Searching crystals of space group I4mm for a crystal with a given Young's modulus

We calculate the Young's modulus of 11 crystals of space group I4mm one by one with PBEsol in the unnamed plane-wave code until one reaches 267.4 GPa within 10.0 GPa.

The table shows the mean nearest-neighbour distance of every candidate, taken from earlier calculations.

\begin{tabular}{lr}
\hline
candidate & mean nearest-neighbour distance (Å) \\
\hline
AlNiPt & 2.4744 \\
ZrTiVN3 & 2.0527 \\
Zr4Ti4Cu3Ag & 2.7275 \\
Cs2PtCl5F & 2.5138 \\
TaNbMoC3 & 2.1790 \\
Fe2Si3Ge & 2.3401 \\
SrPdGe3 & 2.6502 \\
AlNiAg & 2.5054 \\
SrMg2AlIn & 2.9159 \\
SrMg2ZnIn & 2.8768 \\
Al3NiRu & 2.5094 \\
\hline
\end{tabular}

The search relies on earlier results for crystals of space group I4mm, in which a larger mean nearest-neighbour distance mostly comes with a lower Young's modulus. First we calculate AlNiAg and obtain 128.7 GPa. We are below the target and move to a smaller mean nearest-neighbour distance: TaNbMoC3, at 2.1790 Å, yields 517.6 GPa. By linear estimate from the last two results, the target lies near a mean nearest-neighbour distance of 2.3890 Å. The closest remaining candidate, Fe2Si3Ge at 2.3401 Å, gives 296.6 GPa. Too high. We therefore turn to AlNiPt, whose mean nearest-neighbour distance is larger at 2.4744 Å, and obtain 199.5 GPa. After four runs, the search stops here. The results point to a mean nearest-neighbour distance between 2.3401 Å and 2.4744 Å for the wanted crystal, yet no untried candidate lies in that interval. The nearest value comes from Fe2Si3Ge, with 296.6 GPa.